For Si5Ge3C4 (Pm), the share of Ge replaced by Sn is varied until the lattice parameter c is 11.467 Å within 0.009 Å. Each run is a PBEsol calculation in CP2K 2026.2. Runs are possible only at 0, 33.3, 66.7 and 100 %.

First run at 33.3 % gives 11.451 Å. Too low. With one point the direction is unknown, so the next run is at 0 %, giving 11.295 Å. Reversing direction, the run at 100 % gives 11.753 Å. With the target between the values at 33.3 % and 100 %, the run at 66.7 % gives 11.495 Å. Neither 33.3 % nor 66.7 % is within the tolerance, although 11.467 Å falls between their results and no available setting lies between them. Best: 33.3 %, 11.451 Å. Interpolating linearly gives about 45 %.